Tuning the volume per atom of Li4H8Br3ClO4 (Pm) by share of Br replaced by I

This search aimed to find the share of Br replaced by I that brings the volume per atom of Li4H8Br3ClO4 (Pm) to 13.26 Å³, within 0.10 Å³. All runs used PBEsol in VASP. The possible settings were 0, 33.3, 66.7 and 100 %, and runs were restricted to these.

We started at 100 %, which gave 13.84 Å³.

After the first run at the end of the range gave too high a value, the only settings left were on one side of it. We ran 33.3 % next. The result was 12.54 Å³.

Following a straight line through the last two points, the target should be reached near 70 %. We used 66.7 %, the nearest available setting, and obtained 13.30 Å³.

It lay within the tolerance, and the search stopped there.

For reference, all runs are given below in the order in which they were performed.

```
share replaced (%),volume per atom (Å³)
100,13.84
33.3,12.54
66.7,13.30
```